The question is which pressure gives Li4SiSnP4 (Amm2) a volume per atom of 16.44 Å³, allowing 0.20 Å³. It is settled by PBE calculations in CP2K. Runs exist for 0, 3, 6 and 12 GPa only.

Starting at 0 GPa yields 18.66 Å³. Given that pressure lowers the volume per atom, and that the present result is too high, the search continues with 3 GPa. The value there is 17.46 Å³.

Drawing a straight line through the two latest results puts the target near 5.6 GPa. At 6 GPa, the nearest setting, the result is 16.57 Å³. Here the result is close enough to 16.44 Å³ to fall within the tolerance, which ends the search.

In the table that follows, each run is given in the order it was carried out.

```
pressure (GPa)  volume per atom (Å³)
0                              18.66
3                              17.46
6                              16.57
```